Among 10 crystals of space group R3m, a crystal with an effective electron mass within 0.01 mₑ of 0.04 mₑ is sought. Each candidate is calculated in turn with r2SCAN, using VASP.

For each candidate, the minimum direct gap from earlier calculations is given in the table.

```
candidate   minimum direct gap (eV)
AlGaB2N4                      4.070
Ga3In2As4P                    0.383
ZnAlPS                        2.623
NbCu3Se3S                     2.034
Mg2TeSe                       2.366
AlInCdO4                      1.612
Ga3In2N5                      0.514
Sc5B2N7                       2.338
LiAsSe2                       1.421
Al3B2P5                       1.646
```

For crystals of space group R3m, earlier results indicate that the effective electron mass is mostly larger where the minimum direct gap is larger. The choice of candidates follows this.

For the first candidate, AlGaB2N4, the effective electron mass comes out as 0.41 mₑ. Above the target, the search moves to a smaller minimum direct gap and takes Mg2TeSe (2.366 eV). This gives 0.22 mₑ. Joining the last two results by a straight line gives about 0.752 eV as the minimum direct gap for the target. Ga3In2N5, with 0.514 eV, is nearest among those left and gives 0.09 mₑ. The result exceeds the target. The next candidate therefore has a smaller minimum direct gap: Ga3In2As4P (0.383 eV), which gives 0.04 mₑ. With a result inside the tolerance, this is the crystal sought, found after four runs.